Which of 14 crystals with the spinel structure has a formation energy of -1.1317 eV/atom, within 0.1000 eV/atom? To answer this, candidates are calculated one after another using r2SCAN in the unnamed code. The candidates and their volume per atom, as obtained in earlier calculations, are tabulated below.

| candidate | volume per atom (Å³) |
|---|---|
| In2HgS4 | 23.40 |
| Cr2FeO4 | 10.39 |
| In2CuO4 | 12.69 |
| ZnIn2O4 | 12.70 |
| LiTi2O4 | 10.52 |
| Cr2FeSe4 | 20.69 |
| Sc2ZnO4 | 11.87 |
| Cr2FeTe4 | 26.12 |
| Cr2FeS4 | 17.63 |
| ZnAl2O4 | 9.42 |
| Na2WO4 | 13.41 |
| Ti2CuS4 | 17.73 |
| CaCo2O4 | 10.64 |
| MgIn2O4 | 12.78 |

Among crystals with the spinel structure, a larger volume per atom has mostly gone with a higher formation energy in earlier results. This trend is used to choose which candidate to try.

A first calculation, for In2HgS4, returns -0.6653 eV/atom. The result lies above the target. The next choice, Cr2FeSe4, has a smaller volume per atom of 20.69 Å³ and gives -0.7021 eV/atom. With the value above the target, a candidate with a smaller volume per atom is needed, and Ti2CuS4 (17.73 Å³) gives -1.3875 eV/atom. The search ends without a match. Judging by the results so far and the rule used to guide the search, the sought crystal should have a volume per atom between 17.73 Å³ and 20.69 Å³, yet none of the untried candidates falls within that range. The closest result was that of Ti2CuS4, at -1.3875 eV/atom.